We want to find the strain along [0001] under uniaxial stress at which LuF3 (P-3c1) has a band gap of 8.24 eV, give or take 0.01 eV. To get there, we run PBE in Quantum ESPRESSO. The structures themselves were relaxed beforehand with PBEsol. The runs are limited to 0, +1.2, +2.4 and +3.6 %, with nothing in between.

Starting at +3.6 %, we get 8.14 eV. Here the first run already used the outermost setting and landed too low. With only one side left to try, we take +2.4 %, and the result is 8.18 eV. That moved us toward the target but not all the way, so we push on to 0 %. It gives 8.24 eV. That lands inside the tolerance around the target of 8.24 eV, so we stop.